Which of the crystals of space group R-3m has the refractive index we want

Among 15 crystals of space group R-3m, which one has a refractive index of 2.43, within 0.04? We calculate the refractive index one candidate at a time with PBEsol in VASP.

Here is the minimum direct gap for each candidate, taken from earlier calculations:

```
candidate  minimum direct gap (eV)
CsYTe2                        1.85
YCuO2                         2.68
LaTlSe2                       1.98
BaPbF6                        2.97
KLuS2                         2.97
Li4BrN                        1.87
Sr2BN2Cl                      2.93
CsLaS2                        2.50
Ba2AuClO2                     2.25
Ca3P2O8                       5.56
Tl2BrCl                       1.94
GaCuO2                        1.65
BaZnC2O6                      3.10
NaAgBr2                       2.10
K2BrCl                        4.50
```

What guides the choice is a trend in earlier results for crystals of space group R-3m: where the minimum direct gap is larger, the refractive index is mostly lower.

Beginning with YCuO2, we get a refractive index of 2.24. We're below the target, so we pick NaAgBr2, whose minimum direct gap of 2.10 eV is smaller. That gives 2.04. The result for NaAgBr2 moved away from the target, against the rule of thumb, so the minimum direct gap isn't the whole story. Still, the search goes on. We're below the target, so we pick GaCuO2, whose minimum direct gap of 1.65 eV is smaller. That gives 2.44. So the search stops here, since this crystal is the one we were after, found after three runs.